# Choosing the pressure that gives BaClF (P4/nmm) a wanted melting point

The question is at which pressure the melting point of BaClF (P4/nmm) reaches 1266.5 K, within 10.0 K. Calculations with r2SCAN in VASP answer it. Melting was simulated with a machine-learned potential, and the result corrected to r2SCAN. The only settings that can be computed are 0, 0.5, 1 and 2 GPa.

The first setting tried is 0 GPa. The calculation gives 1164.5 K. The first run was made at a setting at one end of the range, and its value was too low, so only settings on one side remain. The next run therefore uses 1 GPa, which gives 1318.3 K.

A straight line through the two latest runs suggests about 0.66 GPa. The run is made at 0.5 GPa, the closest available setting. It gives 1267.9 K. The result falls inside the tolerance. The search is complete.

The table below gives each run in turn. The sequence matches the order of the work.

| pressure (GPa) | melting point (K) |
|---|---|
| 0 | 1164.5 |
| 1 | 1318.3 |
| 0.5 | 1267.9 |